**Pressure as a means of setting the net spin moment per atom of Fe2AsBr (P-6m2)**

The aim is to determine the pressure for which Fe2AsBr (P-6m2) attains a net spin moment per atom of 0.549 μB, within a tolerance of 0.020 μB. The calculations are carried out in VASP 6.6.1 with rev-vdW-DF2. The calculations start from structures that had already been relaxed at the PBEsol level. Calculations are available only at the following settings: 0, 5, 10 and 15 GPa.

The search begins at 0 GPa, where the result is 0.911 μB. At the extreme setting used first, the value was too high. This leaves only the settings on one side to be tried. The run at 5 GPa gives 0.859 μB. The change went the right way but fell short of the target. The setting is therefore moved further, to 10 GPa, where the result is 0.842 μB. Although the last step brought the value closer to the target, it was insufficient, and a run at 15 GPa, further along, follows. It yields 0.543 μB. This value meets the target of 0.549 μB within the tolerance, which concludes the search.